**Tuning the in-plane stress of InBSb2 (P-4m2) by biaxial strain in the (001) plane**

This section determines the biaxial strain in the (001) plane at which the in-plane stress of InBSb2 (P-4m2) reaches -1.49 GPa, within 0.20 GPa. The answer is obtained from r2SCAN calculations in VASP. The available runs are restricted to the settings -2, -1, +1 and +2 %.

The first run, at -1 %, gives -1.01 GPa.

The last value was too high. Because more stretching needs more tensile stress, the search continued at -2 %, where the value is -2.12 GPa. No available setting reproduces the target of -1.49 GPa within the tolerance. It lies between the results for the neighbouring settings -2 % and -1 %, of which -1 % is closer, with -1.01 GPa. Linear interpolation between the two gives about -1.4 %.